Using rev-vdW-DF2 in Quantum ESPRESSO 7.5, the minimum direct gap was calculated for one candidate at a time, to find which of 12 crystals that contain molybdenum reaches 1.531 eV, within 0.040 eV.

For each candidate the mean atomic mass is already known. It is listed here.

\begin{tabular}{lr}
\hline
candidate & mean atomic mass (u) \\
\hline
MoTeSe (C2/m) & 100.8 \\
WMo3Te6Se2 (P-6m2) & 116.3 \\
WMoTe3Se (C2/m) & 123.6 \\
MoSiH4N2 (Amm2) & 19.5 \\
W3MoSe6S2 (P3m1) & 98.8 \\
MoCl6 (Im-3m) & 44.1 \\
WMo3Te6Se2 (Pm) & 116.3 \\
Mo4TeSe7 (Cm) & 88.7 \\
W3MoO8 (Imm2) & 64.6 \\
W2Mo2Te7Se (Pm) & 127.6 \\
WMo3Te6Se2 (Cm) & 116.3 \\
WMo2S6 (P3m1) & 63.1 \\
\hline
\end{tabular}

Within crystals that contain molybdenum, the mean atomic mass and the minimum direct gap have mostly moved in opposite directions in earlier results: a higher mean atomic mass, a smaller minimum direct gap. That helps decide where to look. Starting with WMo3Te6Se2 (Cm), the calculated minimum direct gap is 0.940 eV. Too low, so we looked for a lower mean atomic mass. The choice is WMo2S6, whose mean atomic mass is 63.1 u, and the result is 1.530 eV. That settles it. This crystal is the one looked for, after two runs in total.